# How to find the pressure that gives Mg5PbSe3S3 (Cm) a wanted lattice parameter b

At which pressure does the lattice parameter b of Mg5PbSe3S3 (Cm) reach 4.2091 Å, within 0.0100 Å? We answer this with calculations using SevenNet-0 in SevenNet. Runs are available at 0, 2, 4 and 8 GPa and at no other settings.

Starting at 2 GPa, the calculation returns 4.1495 Å. The value so far is too low. We know that pressure usually shortens the lattice parameters, so the next setting to try is 0 GPa. It gives 4.2087 Å. That is within the tolerance, and no further runs are needed.